## Screening crystals that contain selenium by minimum direct gap

This search looks for a minimum direct gap of 0.56 eV, within 0.04 eV, among 9 crystals that contain selenium, calculating one candidate at a time with PBE+D3(BJ) in GPAW. All calculations use structures previously relaxed with PBEsol.

The table lists the known mean atomic mass of each candidate.

```
candidate,mean atomic mass (u)
SiSe2 (C2),62.0
CdSe (wurtzite),95.7
ZnBeSe2 (R3m),58.1
Zn2InAgSe4 (I-42m),83.7
Lu2CdSe4 (spinel),111.2
Be2Cd2TeSe3 (P3m1),75.9
MgCdSe2 (P3m1),73.7
Zn2CdSe2S (P3m1),72.2
ZnCdSeS (R3m),72.2
```

The choice draws on earlier results for crystals that contain selenium: there, a higher mean atomic mass usually comes with a smaller minimum direct gap. The first run, on MgCdSe2, yields 1.39 eV. The value exceeds the target, which points to a higher mean atomic mass. CdSe, with 95.7 u, gives 0.65 eV. Since the result lies above the target, Lu2CdSe4 comes next, with a higher mean atomic mass of 111.2 u. Its value is 0.59 eV. This crystal is the one sought, and the search ends.